Calculations with PBEsol, performed in VASP, are used to locate the biaxial strain in the (010) plane at which AgMo (Cmmm) has an in-plane stress of 1.94 GPa, within 0.30 GPa. Calculations are available only at the following settings: -2.4, -1.2, +1.2 and +2.4 %.

The search begins at +1.2 %, where the result is 1.15 GPa.

It is well established that more stretching needs more tensile stress. As the current result was too low, the setting +2.4 % was the sensible next choice, and it returned 1.84 GPa.

That is close enough to the target of 1.94 GPa, so the search stops after two runs.